Using VASP with r2SCAN+rVV10, we vary the biaxial strain in the (10-10) plane for AlGaPN (P3m1) until its mean nearest-neighbour distance comes to 2.0258 Å, within 0.0020 Å. Calculations can be done at -3, -2, -1 and 0 % only, which sets the resolution of the answer.

The first run, at 0 %, gives 2.0298 Å. The value so far is too high. Since stretching a crystal usually moves its atoms apart, the next run moves to -1 %. It gives 2.0190 Å. No setting meets the tolerance. The target of 2.0258 Å lies between the results for -1 % and 0 %, which are neighbouring settings, but neither is close enough. The nearer one is 0 %, with 2.0298 Å. A straight line between the two results reaches the target at about -0.4 %.